For BAs (zinc blende), the aim is a volume per atom of 13.821 Å³ within 0.050 Å³. The biaxial strain in the (001) plane is varied, and each setting is calculated with PBE+D4 in VASP. We were able to run the calculations at -1.5, 0, +1.5 and +3 %, and at no other settings.

The initial setting is 0 %, and it gives 13.531 Å³.

With the value too low, the choice of the next setting follows from the fact that stretching a crystal usually gives it more volume. Accordingly, +3 % is tried next, and it yields 14.133 Å³.

Based on a linear estimate through the last two runs, the target should lie at about +1.4 %. At +1.5 %, the nearest available setting, the result is 13.832 Å³.

The result is close enough to the target of 13.821 Å³, and the search stops after three runs.